## Which of the crystals that contain cadmium has the wanted formation energy

MACE-MPA-0 calculations in MACE are used to find, among 8 crystals that contain cadmium, one with a formation energy of -0.26 eV/atom. A result within 0.04 eV/atom counts as a match. Candidates are calculated one by one. Earlier calculations provide these values of the volume per atom:

```
candidate          volume per atom (Å³)
ZnBeCdS3 (P3m1)                   20.09
Mg2CdO3 (R3)                      13.68
CaCdBi4O12 (Pm)                   15.04
MgZn3Cd2O6 (Pm)                   11.61
CdHg3Te2SeS (Cm)                  32.81
Cd2Sb2O7 (Fd-3m)                  12.87
Mg2Zn2CdCuO6 (Cm)                 12.94
Zn5CdO6 (P31m)                    13.07
```

Among crystals that contain cadmium, those with a larger volume per atom mostly have a higher formation energy. The search uses this as a guide.

The search starts with MgZn3Cd2O6. The result is -1.50 eV/atom.

The result is below the target. The next candidate should have a larger volume per atom. ZnBeCdS3, at 20.09 Å³, gives -0.74 eV/atom.

Too low. CdHg3Te2SeS is chosen next for its larger volume per atom of 32.81 Å³. The result is -0.26 eV/atom.

The search ends with this crystal, after three runs. Its result is within the tolerance.